To settle which biaxial strain in the (10-10) plane yields a density of 9.23 g/cm³ for Ni (hcp), within 0.02 g/cm³, a series of r2SCAN calculations was run in VASP. Runs are available at -3, -2, -1 and 0 % and at no other settings.

A first calculation at -3 % yields 9.55 g/cm³. It is known that stretching a crystal usually lowers its density. Since the value found so far is too high, the search shifts accordingly to -1 %, where the result is 9.35 g/cm³. Fitting a straight line to the last two points puts the target near +0.2 %. At 0 %, the nearest setting available, the result is 9.23 g/cm³. This is within the tolerance of the target value, so no further runs are needed.